A search among crystals of space group Imma that contain cobalt for a prescribed density

For 11 crystals of space group Imma that contain cobalt, the density is computed candidate by candidate with SevenNet-l3i5 in SevenNet until one reaches 6.69 g/cm³ within 0.40 g/cm³. The candidates and their known mean atomic mass:

```
candidate,mean atomic mass (u)
CoIrW,145.00
FeCo,57.39
YFeCo,67.89
ZrFeCo,68.67
CoNi3Si8,38.31
MnCoIr,102.03
CoIrMo,115.70
CoRh,80.92
TaCoIr,144.03
TiCoIr,99.67
ScFeCo,53.24
```

Previous results for crystals of space group Imma that contain cobalt establish a tendency for the density to be higher where the mean atomic mass is higher. The search makes use of this. Starting with CoNi3Si8, the density is 4.83 g/cm³. The last value lies below the target. Moving to a higher mean atomic mass, ScFeCo (53.24 u) is calculated, and 6.47 g/cm³ is obtained. With this result, the crystal matching the target of 6.69 g/cm³ is found.